At which pressure does the density of AlGa2InSb4 (Cm) reach 5.467 g/cm³, within 0.030 g/cm³? Calculations with PBEsol in Quantum ESPRESSO answer this. Each run must use one of the following settings: 0, 1.5, 3, 4.5 and 6 GPa.

At 0 GPa, the first calculation gives 5.300 g/cm³. So far the value is too low. Given that pressure raises the density, 3 GPa is run next and produces 5.596 g/cm³. Drawing a straight line through the last two runs puts the target at about 1.7 GPa. The run at 1.5 GPa, nearest to it, gives 5.455 g/cm³. That is close enough to 5.467 g/cm³, and no further runs are made.